The aim is to find which of 9 crystals of space group R3m has a density of states near the Fermi level of 0.172 states/eV per atom, within 0.010 states/eV per atom. The density of states near the Fermi level is calculated for one candidate at a time with LDA in SIESTA. Before these calculations, the structures were relaxed with a different method, rev-vdW-DF2.

For every candidate, the mean atomic mass is known beforehand, as shown below.

```
candidate    mean atomic mass (u)
Si3GeC6                      22.9
Si3C2                        21.7
Ti2Si3Sn2C3                  45.3
Si5SnC4                      30.7
B2TeC                        40.3
Si3Sn2Pb2C3                  77.2
Pt2Si3Sn2C3                  74.8
AlCuPBr                      50.4
Si3PbC6                      36.4
```

The next candidate was chosen using a trend from earlier results for crystals of space group R3m: a higher mean atomic mass mostly goes with a higher density of states near the Fermi level. The first calculation, for Si3C2, gives 0.155 states/eV per atom. Because this is too low, we move to a higher mean atomic mass and calculate Si3GeC6, whose mean atomic mass is 22.9 u. This gives 0.172 states/eV per atom. The search stopped here, since this crystal gives the required value within the tolerance.